**Matching a set effective electron mass within a group of crystals that contain silicon**

The task is to find a crystal among 16 crystals that contain silicon whose effective electron mass is 0.168 mₑ. A deviation of 0.020 mₑ is allowed. We calculate one candidate after another with r2SCAN in VASP. Earlier calculations give the minimum direct gap of every candidate. These values are listed below.

| candidate | minimum direct gap (eV) |
|---|---|
| ZrSi2O6 (C222) | 5.82 |
| Si11Ge (P3m1) | 1.25 |
| WSiSn2O8 (R3m) | 2.63 |
| HfSiO4 (Pmma) | 4.85 |
| SiGeN2O (P2_1) | 4.45 |
| ZnSiN2 (R-3m) | 3.42 |
| ZnBeSi2As4 (I-42m) | 0.97 |
| Si5GeC6 (P3m1) | 3.54 |
| ZrSi2GeO8 (P3) | 5.30 |
| InCuSi2O6 (R3) | 0.83 |
| SnSiO4 (C222_1) | 3.72 |
| Cu2HgSiS4 (I-42m) | 0.70 |
| HfSiSn2O8 (Pmmm) | 2.38 |
| SiGeSnN4 (P2_1/m) | 2.30 |
| Na2SrSiS4 (I-42m) | 3.56 |
| Mg4HfSiO8 (F-43m) | 5.26 |

Earlier data on crystals that contain silicon help here. In these, the effective electron mass is mostly larger where the minimum direct gap is larger. This tells us which candidate to try. ZrSi2GeO8 is calculated first. Its effective electron mass is 0.642 mₑ. The result is above the target. The next candidate should have a smaller minimum direct gap. We take Cu2HgSiS4, whose minimum direct gap is 0.70 eV. It gives 0.179 mₑ. This is the crystal we were looking for. The search stops here.